**Electron affinity across sheets that contain tellurium: looking for a match to the target**

The goal here is to find, among 11 sheets that contain tellurium, one with an electron affinity of 3.809 eV, within 0.030 eV. Candidates were calculated one after another with PBE in Quantum ESPRESSO. Be aware that the structures were not relaxed with the same method. The relaxation was done earlier with PBEsol.

The table lists the band gap of the candidates, as obtained in earlier calculations.

```
candidate  band gap (eV)
SrBi2Te4            1.23
BiSb3Te6            0.78
Bi4Te3S3            0.48
WMoTeSe3            1.43
WMoTe2Se2           1.32
SnBi2Te4            0.76
PbBi2Te4            1.06
InTe                1.73
MoTeSe              1.21
PdPtTe2S2           1.12
BiSbTe3             0.80
```

Within sheets that contain tellurium, the band gap and the electron affinity have mostly moved in opposite directions in earlier results: a larger band gap, a smaller electron affinity. That helps decide where to look.

First in line is SnBi2Te4. Its electron affinity is 4.265 eV.

Too high, so we looked for a larger band gap. The choice is PdPtTe2S2, whose band gap is 1.12 eV, and the result is 3.808 eV.

That matches the target of 3.809 eV, and the search ends with this crystal.